Using MACE-MPA-0 in MACE, candidates from 11 crystals of space group Pmmm are calculated one after the other until one has a Young's modulus within 5 GPa of 63 GPa. Earlier calculations already give the volume per atom of every candidate, listed below.

| candidate | volume per atom (Å³) |
|---|---|
| Al7Cu4Ir | 16.196 |
| Lu2CoRuC2 | 14.796 |
| TaNbAl12Mo2 | 14.979 |
| FeNiPdPt | 13.702 |
| ZrHfGeSnO8 | 12.167 |
| Fe2Co3Ag3 | 13.875 |
| BaSrGa4 | 27.710 |
| TiNbAl2Co2Pt2 | 14.184 |
| Ti2AlCu | 15.249 |
| TiIrO4 | 10.974 |
| CoNiPt2 | 13.514 |

Among crystals of space group Pmmm, a larger volume per atom has mostly gone with a lower Young's modulus in earlier results, so the choice is made with that in mind.

First candidate: TaNbAl12Mo2, with a Young's modulus of 249 GPa. Above target, so the next pick is Al7Cu4Ir, whose volume per atom, 16.196 Å³, is larger. Result: 134 GPa. Too high. Next is BaSrGa4, which has a larger volume per atom (27.710 Å³), giving 64 GPa. Found it. This crystal meets the tolerance after three runs.